## Screening crystals that contain silver by Young's modulus

The runs below search 10 crystals that contain silver for one with a Young's modulus of 48.42 GPa, within 6.00 GPa. Candidates are taken in turn, and each is calculated with PET-OMat-S in UPET. Earlier calculations give the volume per atom of each candidate, and these values are listed in the following table.

| candidate | volume per atom (Å³) |
|---|---|
| Ni3Ag2Sn2 (C2/m) | 17.50 |
| Al2Cu3Ag3 (R-3m) | 14.76 |
| Ag2AuSb (P3m1) | 20.34 |
| Li2InAg (F-43m) | 17.91 |
| Co2AgIr (P3m1) | 13.66 |
| Co3Ag (P6_3/mmc) | 12.73 |
| Al3Co2Ag (P4/mmm) | 13.27 |
| AlCoAgAs (Pm) | 15.66 |
| AgAu3Pt (P1) | 17.34 |
| In2Ag3Bi2 (C2/m) | 24.80 |

Among crystals that contain silver, earlier results indicate that a larger volume per atom mostly goes with a lower Young's modulus, so the search was steered by the volume per atom of each candidate.

The first candidate is Al2Cu3Ag3, which gives 73.16 GPa. To bring the value down, the search turns to AlCoAgAs, which has a larger volume per atom of 15.66 Å³. Its result is 85.40 GPa. With AlCoAgAs, the result moved the wrong way despite the rule of thumb, so other factors besides the volume per atom play a part. The search is continued. Being above the target, this calls for a larger volume per atom. The next candidate is therefore Li2InAg, whose volume per atom of 17.91 Å³ leads to 49.50 GPa. That result matches the target of 48.42 GPa, so this crystal is the one that was sought.